Target: a band gap of 7.34 eV, within 0.30 eV, among 9 crystals of space group Pm-3m. Method: G0W0@PBE in ABINIT, one candidate per run. Before these calculations, the crystal structures had been relaxed with PBEsol. The table gives the known mean atomic mass of all candidates.

<table>
<tr><th>candidate</th><th>mean atomic mass (u)</th></tr>
<tr><td>Sr3SbN</td><td>79.73</td></tr>
<tr><td>Ca3SbAs</td><td>63.38</td></tr>
<tr><td>Ca3BiN</td><td>68.64</td></tr>
<tr><td>Sr3SbAs</td><td>91.91</td></tr>
<tr><td>Li3BrO</td><td>23.34</td></tr>
<tr><td>Ca3PN</td><td>33.04</td></tr>
<tr><td>Li3ClO</td><td>14.45</td></tr>
<tr><td>Li3OF</td><td>11.16</td></tr>
<tr><td>Ca3SbN</td><td>51.20</td></tr>
</table>

A guide for the search comes from earlier results for crystals of space group Pm-3m. Within this group, a higher mean atomic mass mostly goes with a smaller band gap.

1. The first candidate is Ca3BiN, with a band gap of 0.83 eV.
2. The result lies below the target, which points to a lower mean atomic mass. The next candidate is Li3OF, with 11.16 u, and it gives 7.81 eV.
3. A straight line through the last two results puts the target at a mean atomic mass of about 15.03 u. Of the remaining candidates, Li3ClO comes nearest (14.45 u), and it gives 7.18 eV.

This value satisfies the tolerance, and the search among the crystals stops with this one.